The goal is to find, among 10 crystals that contain caesium, one with a band gap of 2.1 eV to within 0.2 eV. We compute the band gap candidate by candidate, using PBE+D3(BJ) in CP2K.

We can write down the mean nearest-neighbour distance for each candidate, since earlier calculations already give it:

```
candidate	mean nearest-neighbour distance (Å)
Cs2Pb2I3Cl3 (P-4m2)	3.19
CsMgF3 (cubic perovskite)	2.29
Cs2GeF6 (Fm-3m)	2.15
CsK2TeH (P4/mmm)	2.98
CsRbBr2 (P4/mmm)	3.67
CsK3 (P4/mmm)	4.58
Cs2TlBiBr6 (P4/mmm)	3.16
CsK3F4 (Pm-3m)	2.80
CsGaS2 (C2/c)	2.64
CsPbCl3 (cubic perovskite)	3.07
```

So for crystals that contain caesium, earlier results say the mean nearest-neighbour distance and the band gap mostly move in opposite directions. A larger mean nearest-neighbour distance tends to mean a smaller band gap, and we pick on that basis.

The search opens with CsMgF3, with a band gap of 6.8 eV.

The result exceeds the target, and the search turns to a larger mean nearest-neighbour distance. The choice is Cs2Pb2I3Cl3, at 3.19 Å, which yields 1.7 eV.

From a straight line through the last two results, we'd want a mean nearest-neighbour distance around 3.12 Å. That points to Cs2TlBiBr6 (3.16 Å), with a result of 0.0 eV.

Here the rule of thumb fails, since Cs2TlBiBr6 ends up further from the target, so something besides the mean nearest-neighbour distance plays a part. To raise the value, we try CsK3F4, with a mean nearest-neighbour distance of 2.80 Å, which is smaller. It returns 5.1 eV.

Taking a straight line through the last two results, the target lands at a mean nearest-neighbour distance near 3.01 Å, so we try CsK2TeH, at 2.98 Å, and get 2.2 eV.

Here we have it: this crystal is the one we wanted.